The question is at which pressure the lattice thermal conductivity at 300 K of FeSe2 (Pnnm) reaches 35 W/(m K), within 1 W/(m K). Calculations with PET-OMat-S in UPET 0.3.1 answer it. No settings other than 0, 2, 4 and 6 GPa were accessible to the calculations.

At 0 GPa, the first run yields 27 W/(m K). The first run, at the extreme end of the available settings, gives a value below the target, so only the settings on one side remain. The next is 2 GPa, which gives 30 W/(m K).

Drawn through the last two runs, a straight line meets the target at about 5.3 GPa. The next run is at 6 GPa, the nearest setting, and gives 36 W/(m K). This falls within the tolerance, which concludes the search.